The task is to find the strain along [100] under uniaxial stress at which the volume per atom of TaMoN (P4/nmm) reaches 12.30 Å³, within 0.01 Å³. Calculations with PET-MAD-S 1.6 in UPET 0.3.1 answer it. Settings are fixed in advance. They are -1.6, -0.8, 0, +0.8 and +1.6 %, and runs are possible at these only.

The search starts at +1.6 %. The result is 12.46 Å³. So far the result is too high. Since stretching a crystal usually gives it more volume, the search moves to 0 %. That run gives 12.38 Å³. A straight line through the last two runs reaches the target at about -1.60 %. The nearest available setting is -1.6 %. It gives 12.30 Å³. That is close enough to 12.30 Å³. No further runs are needed.